Using rev-vdW-DF2 in VASP 6.6.1, we search for the strain along [1-100] under uniaxial stress at which the transverse strain of P (R-3m) comes to 0.211 %, allowing a deviation of 0.030 %. The calculations cover only the settings -1, -0.5, +0.5 and +1 %.

The search opens with a run at +1 %. It yields -0.321 %. The value so far is too low. Since a crystal that is stretched in one direction usually shrinks across it, the next run moves to -0.5 %, which gives 0.198 %. This meets the target 0.211 % within the tolerance and ends the search after two runs.